This section determines the biaxial strain in the (0001) plane at which the volume per atom of MgZnSn2O6 (R3) equals 12.138 Å³ to within 0.030 Å³, using PET-OMat-S calculations in UPET 0.3.1. The available runs are restricted to -2, -1, 0, +1 and +2 %, and no intermediate settings can be computed.

A first calculation at 0 % gives 11.836 Å³. The current value is too low. It is known that stretching a crystal usually gives it more volume. The search therefore moves to +2 %, which yields 12.127 Å³. The target, 12.138 Å³, is thus reached within the tolerance after two runs.